Which biaxial strain in the (0001) plane puts the in-plane stress of TeSe (P3_221) where I want it

Goal: an in-plane stress of −0.70 GPa for TeSe (P3_221), within 0.06 GPa, by tuning the biaxial strain in the (0001) plane. Calculations: PBE+D3(BJ) in VASP. The settings open to me are -1.6, -0.8, +0.8 and +1.6 %, and nothing else.

I started at +0.8 % and got 0.30 GPa.
Result is too high. From physics, more stretching needs more tensile stress. Next I ran −1.6 %, and it gave −0.72 GPa.
That matches −0.70 GPa within tolerance. Done.
Between the runs, an interpolation puts exactly −0.70 GPa at about −1.553 %.